Finding a wanted minimum direct gap among crystals that contain phosphorus

The search covers 12 crystals that contain phosphorus for a minimum direct gap of 1.78 eV, within 0.09 eV. Each candidate is run separately with GAM in VASP 6.6.1.

From earlier calculations, the candidates have the following volumes per atom:

| candidate | structure | volume per atom (Å³) |
|---|---|---|
| NaPN2 | I-42d | 11.0 |
| AgPN2 | I-42d | 11.5 |
| GaIn6P7 | R3 | 25.5 |
| MgPbP2 | I-42d | 26.9 |
| Al5Sb3P2 | R3m | 26.4 |
| Al6Sb2AsP3 | P3m1 | 24.2 |
| ZnGeP2 | I-42d | 20.5 |
| Mg3PN | Pm-3m | 14.6 |
| MgSiP2 | I-42d | 20.7 |
| AlIn4P5 | I-4m2 | 25.0 |
| CuPN2 | I-42d | 10.0 |
| YP5 | P2_1/m | 20.6 |

Since a larger volume per atom has mostly meant a smaller minimum direct gap for crystals that contain phosphorus in earlier results, the next candidate is picked by its volume per atom.

1. GaIn6P7 comes first. Its minimum direct gap is 1.08 eV.
2. The result is too low. Next comes MgSiP2, whose volume per atom is smaller (20.7 Å³). It gives 1.84 eV.

This crystal is the one the search was looking for.